Which pressure brings the mean nearest-neighbour distance of TlGeN2 (P6_3/mmc) to 1.903 Å, give or take 0.001 Å? The answer comes from PBEsol calculations in VASP 6.6.1. At present, the runs are limited to 0, 1.5, 3 and 6 GPa.

At 0 GPa, the starting run gives 1.908 Å.

So far the result is too high, and pressure usually brings the atoms closer together. This points to 1.5 GPa as the next setting. It gives 1.903 Å.

That result is close enough to 1.903 Å, and the search stops after two runs.